Calculations with PBEsol in VASP are used to find the pressure at which LaB6 (Pm-3m) has a mean nearest-neighbour distance of 1.811 Å, within 0.002 Å. Only the settings 0, 2.5, 5, 7.5 and 10 GPa are available for runs.

At 7.5 GPa, a value of 1.820 Å is obtained in the first run.

Because pressure usually brings the atoms closer together, and the value so far is too high, the search was moved to 10 GPa. A value of 1.812 Å was found.

The target of 1.811 Å is thereby met within the tolerance. No further runs are needed.